### Finding a crystal with a wanted elastic constant C11 among crystals that contain magnesium

Among 13 crystals that contain magnesium, which has an elastic constant C11 of 79.84 GPa? We accept a deviation of 6.00 GPa. The elastic constant C11 comes from MACE-MPA-0 calculations in MACE 0.3.16, one candidate at a time.

The mean nearest-neighbour distance of every candidate is known from earlier calculations. The table lists them.

```
candidate     structure  mean nearest-neighbour distance (Å)
MgZn2CdTe4         P3m1                                 2.75
RbMg4As2P        P4/mmm                                 2.78
MgZnCuO3           P3m1                                 1.98
MgPb3        Cu3Au type                                 3.46
MgPbSeC             R3m                                 2.36
MgZnCd2S4          P3m1                                 2.45
MgHfO3              R3m                                 2.01
Mg2PbP2           P-4m2                                 2.73
MgAlGa3CdS8         R3m                                 2.45
Mg4ZnSe5           I4/m                                 2.73
Mg2CdAsP          P-4m2                                 2.69
Mg4SiSn3N8         P3m1                                 1.96
Mg2ZrO4          spinel                                 2.03
```

For crystals that contain magnesium, earlier results show that a larger mean nearest-neighbour distance mostly goes with a lower elastic constant C11. This guides the choice. The first candidate is Mg2ZrO4. Its elastic constant C11 comes out as 182.51 GPa. Since the value is too high, the next candidate has a larger mean nearest-neighbour distance. That is RbMg4As2P, with 2.78 Å. Its result is 66.80 GPa. A linear estimate from the last two points gives a mean nearest-neighbour distance of about 2.70 Å. Of those left, Mg2CdAsP comes nearest, with 2.69 Å. It gives 98.25 GPa. The result exceeds the target, so a larger mean nearest-neighbour distance is needed. MgZn2CdTe4 has 2.75 Å and gives 61.62 GPa. The result falls short of the target, so a smaller mean nearest-neighbour distance is needed. Mg2PbP2 has 2.73 Å and gives 80.89 GPa. The target was 79.84 GPa, and this crystal meets it. We stop after five runs.